Here the goal is an electron affinity of 2.905 eV for AlN (wurtzite), to within 0.010 eV, by adjusting the thickness of a film with (10-10) faces. I did the calculations with TPSS in VASP. For the structures I used PBEsol relaxations done in advance, with a different method from the one used here. Runs are only possible at 5.4, 8.1, 10.8 and 13.5 Å, so I'll stick to those.

At 13.5 Å the first calculation gives 2.760 eV. A run at one limit of the range gave a value that is too low. The search can only move inward from there. Next comes 8.1 Å, with a result of 2.910 eV. That meets the target within the tolerance, after two runs.